Calculations with PBE in Quantum ESPRESSO 7.5 were used to determine the thickness of a film with (11-20) faces at which the electron affinity of Ca3Se2S (P-6m2) reaches 2.446 eV, within 0.020 eV. No settings other than 4.1, 6.1, 8.2 and 10.2 Å were considered in the calculations.

A first run is made at 8.2 Å. It gives 2.534 eV.

This is too high, and the direction cannot be told from one run, so a second run is made at 10.2 Å, giving 2.459 eV.

The target 2.446 eV is thereby reached within the tolerance, and no further runs were made.